Selection of a crystal by maximum gap near the Fermi level from point defects in crystals that contain boron

Which of 10 point defects in crystals that contain boron has a maximum gap near the Fermi level of 0.81 eV, within 0.10 eV, is determined with LDA in GPAW 26.7.0, the maximum gap near the Fermi level being calculated for one candidate at a time. The candidates are listed below together with their distance to the site's neighbours, taken from earlier calculations.

\begin{tabular}{lrrr}
\hline
candidate & crystal structure & defect & mean distance to neighbours (Å) \\
\hline
BP & zinc blende & S-doped, cell of 54 atoms & 1.957 \\
Al3BAs4 & R3m & Zn-doped, cell of 32 atoms & 2.371 \\
AlBN2 & – & Ge-doped, sheet, cell of 32 atoms & 1.872 \\
CuBS2 & I-42d & 25\% Zn & 2.271 \\
B2SbAs & R3m & Ge-doped, cell of 28 atoms & 2.454 \\
Al3BN4 & P-43m & Si-doped, cell of 32 atoms & 1.773 \\
Ga5BP6 & P3m1 & S-doped, cell of 36 atoms & 2.392 \\
AlBAs2 & R3m & S-doped, cell of 28 atoms & 1.986 \\
BN & – & Al-doped, sheet, cell of 32 atoms & 1.720 \\
AlBO3 & R-3c & 16.7\% P & 1.819 \\
\hline
\end{tabular}

Among point defects in crystals that contain boron, a smaller maximum gap near the Fermi level is mostly seen where the distance to the site's neighbours is larger, according to earlier results. This guides the selection.

A maximum gap near the Fermi level of 3.19 eV is obtained for the first candidate, Si-doped Al3BN4. The result exceeds the target, and a candidate with a larger distance to the site's neighbours is therefore chosen, namely Zn-doped Al3BAs4 (2.371 Å). It yields 0.39 eV. From a linear estimate through the last two results, the target corresponds to a distance to the site's neighbours of about 2.281 Å. The closest remaining candidate is CuBS2 with 25% Zn, with 2.271 Å, which yields 1.39 eV. No crystal was found. To reach 0.81 eV, a distance to the site's neighbours between 2.271 Å and 2.371 Å would be required according to the results and the search rule, and no untried candidate has one. The value for Zn-doped Al3BAs4, 0.39 eV, came closest.